For LaAlO3 (R-3c), the pressure is varied until the minimum direct gap reaches 4.030 eV within 0.005 eV, with each run calculated by BLYP in SIESTA. The calculations used crystal structures that had been relaxed beforehand with r2SCAN. The choice is limited to 0, 3, 6, 9 and 12 GPa, because runs were possible only at these settings.

The first run, at 0 GPa, gives 4.062 eV. With the first run at the limit of the range and its value too high, only the settings on the far side were left to try. 3 GPa came next and gave 4.041 eV. The last step went the right way but not far enough, so the next run is at 6 GPa, further on. It gives 4.017 eV. The target of 4.030 eV lies between the results for 3 GPa and 6 GPa, which are neighbours among the available settings. Neither result is within the tolerance, so the search found no matching setting. The nearest is 3 GPa at 4.041 eV, and linear interpolation puts the target at about 4.4 GPa.